We search for the strain along [11-20] under uniaxial stress that sets the minimum direct gap of MgGeO3 (R-3) to 4.35 eV within 0.01 eV. Each run uses LDA in VASP. Calculations are available only at -0.75, 0, +0.75 and +1.5 %.

We begin with +0.75 %, which gives 4.28 eV.

The first value is too low. To learn which way to move, we run at 0 %. This gives 4.35 eV. It matches 4.35 eV within the tolerance. The search ends after two runs.